Finding the biaxial strain in the (100) plane that gives AlInBiAs (Pmm2) its wanted volume per atom

For AlInBiAs (Pmm2), we search for the biaxial strain in the (100) plane that yields a volume per atom of 28.96 Å³ within 0.05 Å³, running PBEsol calculations in GPAW. We restrict the runs to -3, -2, -1 and 0 %, and no intermediate settings are computed.

A first run at 0 % returns 29.70 Å³.

The search now has a value that is too high. Because stretching a crystal usually gives it more volume, it turns to −2 %, and this run produces 28.98 Å³.

The value now falls within the tolerance, which ends the search after two runs.